Among 10 crystals of space group R3, the one with a band gap of 0.98 eV, within 0.10 eV, is sought. The band gap is calculated for one candidate at a time, with LDA in GPAW. For the structures, an earlier relaxation with PBEsol was used. For each candidate, the mean atomic mass is known in advance. The values are as follows.

| candidate | mean atomic mass (u) |
|---|---|
| Ag6BiPS6 | 77 |
| Al2S3 | 30 |
| Al2Te3 | 87 |
| TiZnCdSnO6 | 44 |
| Al2Se3 | 58 |
| Li2IrOsO6 | 49 |
| NaLiTa2O6 | 49 |
| GaHgSn2O6 | 60 |
| Al3InO6 | 29 |
| ZnCdW2O6 | 64 |

The choice is guided by earlier results for crystals of space group R3. In these, a higher mean atomic mass mostly went with a smaller band gap. First, Al2Te3 is calculated. The result is 0.56 eV. This is too low. So a crystal with a lower mean atomic mass is taken next: Ag6BiPS6, with 77 u. It gives 0.92 eV. This crystal is accordingly the one looked for, and no further crystals are examined.